A wanted formation energy among crystals that contain calcium

The search covers 12 crystals that contain calcium. Goal: a formation energy of -1.82 eV/atom, within 0.10 eV/atom. Each candidate is run separately with PW91 in SIESTA 5.4.2.

Known in advance, the mean atomic mass of each candidate is listed below:

```json
[
  {"candidate": "CaCl2", "structure": "Pnnm", "mean atomic mass (u)": 37},
  {"candidate": "CaPt5", "structure": "P6/mmm", "mean atomic mass (u)": 169},
  {"candidate": "SrCaTi2O6", "structure": "Fm-3m", "mean atomic mass (u)": 32},
  {"candidate": "CaBi3", "structure": "Cu3Au type", "mean atomic mass (u)": 167},
  {"candidate": "Ca2Ti2SO5", "structure": "Amm2", "mean atomic mass (u)": 29},
  {"candidate": "CaCdAsCl", "structure": "P-6m2", "mean atomic mass (u)": 66},
  {"candidate": "BaCaTi2O6", "structure": "P4mm", "mean atomic mass (u)": 37},
  {"candidate": "SrCaZr2O6", "structure": "P4/mmm", "mean atomic mass (u)": 41},
  {"candidate": "CaBr2", "structure": "Pnnm", "mean atomic mass (u)": 67},
  {"candidate": "KCaI3", "structure": "P4/mbm", "mean atomic mass (u)": 92},
  {"candidate": "CsCaBr3", "structure": "cubic perovskite", "mean atomic mass (u)": 83},
  {"candidate": "CaAu2O4", "structure": "I4_1/a", "mean atomic mass (u)": 71}
]
```

Among crystals that contain calcium, those with a higher mean atomic mass mostly have a higher formation energy, according to earlier results. The choice follows that.

First up: CaBi3. Result: -0.42 eV/atom.

Too high. A crystal with a lower mean atomic mass comes next: KCaI3, at 92 u. It gives -1.82 eV/atom.

At -1.82 eV/atom, KCaI3 is close enough to -1.82 eV/atom. This took two runs in all.